Question: at which thickness of a film with (11-20) faces does the mean nearest-neighbour distance of NbCrC2 (P-6m2) come to 2.0201 Å, within 0.0030 Å? I answer it with PET-MAD-S 1.6 calculations in UPET 0.3.1. Runs are possible at 4.4, 5.8, 7.3 and 8.7 Å only.

At 7.3 Å the result is 2.0026 Å. Too low, direction unknown. I try 4.4 Å and get 1.9686 Å. The step went the wrong way. At 8.7 Å, on the other side, I get 2.0199 Å. That meets the target of 2.0201 Å, and I end the search.